We go through 9 crystals that contain sulfur one at a time, computing the Young's modulus with MACE-MPA-0+D3(BJ) in MACE 0.3.16, until one lands within 1.00 GPa of 62.72 GPa.

Below, the table gives each candidate with its volume per atom from earlier calculations.

```
candidate,structure,volume per atom (Å³)
Bi4Se3SCl4,Pm,27.498
BiSbTe2S,C2/m,30.142
Zr3HfS8,C2/c,20.115
Hf3Se2S4,Cm,22.343
SnS2,CdI2 type,22.198
AlInSeS,Pm,25.670
Mg3Cd3Se5S,P3m1,26.905
ZrTiSe2S2,P3m1,21.580
Al2Ag2SeS3,C2,21.704
```

Among crystals that contain sulfur, a larger volume per atom mostly goes with a lower Young's modulus, according to earlier results. The search uses this to pick candidates.

The calculation for SnS2, our first pick, gives 64.70 GPa.

Since the value is too high, we try Hf3Se2S4, which has a larger volume per atom (22.343 Å³). Result: 62.77 GPa.

This is the crystal we want, and the search ends.